**Finding the pressure that gives V2GeC (P6_3/mmc) a chosen density**

Here the pressure serves as the setting to be tuned. The goal is a density of 6.68 g/cm³ for V2GeC (P6_3/mmc), within 0.01 g/cm³, as calculated with PBEsol in the unnamed plane-wave code. Each calculation must use one of the settings -2, -1, 0, 0.3, 0.7, 1.5, 3, 5, 7.5 and 10 GPa. Settings outside this list are not available.

Starting at 0 GPa, the calculation returns 6.71 g/cm³. It is known that pressure raises the density. With the current value too high, this fixes the side on which the next setting lies. The run at -2 GPa gave 6.65 g/cm³. Following a straight line through the two latest results, the target should lie near -1.00 GPa. The run is made at -1 GPa and yields 6.68 g/cm³. The target was 6.68 g/cm³, and this result lies within the tolerance. The search therefore ends.